Among 11 films that contain tin, a crystal with a surface energy of 0.610 J/m² ± 0.040 J/m² is sought. Candidates are calculated one after another using MACE at the MACE-MPA-0 level. The mean nearest-neighbour distance of each candidate is known from earlier calculations and is listed below.

| candidate | crystal structure | film | mean nearest-neighbour distance (Å) |
|---|---|---|---|
| CdSnO3(0001) | R-3 | 20.0 Å | 2.11 |
| ZnSnN2(11-20) | R3m | 5.1 Å | 1.99 |
| Mn2FeSn(100) | Ama2 | 8.6 Å | 2.59 |
| Ba2SnO4(001) | I4/mmm | 6.6 Å | 2.31 |
| CaZrCu2Sn2(11-20) | R3m | 4.5 Å | 2.69 |
| GeSn(100) | C2/m | 8.1 Å | 2.70 |
| MgAu2Sn2Pb(11-20) | R3m | 4.6 Å | 2.76 |
| TiCo2Sn(110) | Heusler | 8.5 Å | 2.50 |
| Sn3Se2S(10-10) | P-3m1 | 10.8 Å | 2.79 |
| SnPbTeSe(100) | P4/nmm | 4.4 Å | 2.91 |
| CuSnAs2(110) | I-42d | 4.1 Å | 2.42 |

For films that contain tin, earlier results indicate that the surface energy is mostly lower where the mean nearest-neighbour distance is larger. The candidates are chosen on this basis. A first calculation for Ba2SnO4(001) gave a surface energy of 0.516 J/m². As the last result is too low, CdSnO3(0001), with a smaller mean nearest-neighbour distance (2.11 Å), was calculated next and gave 0.626 J/m². The value falls within the tolerance, so the search was stopped at this crystal.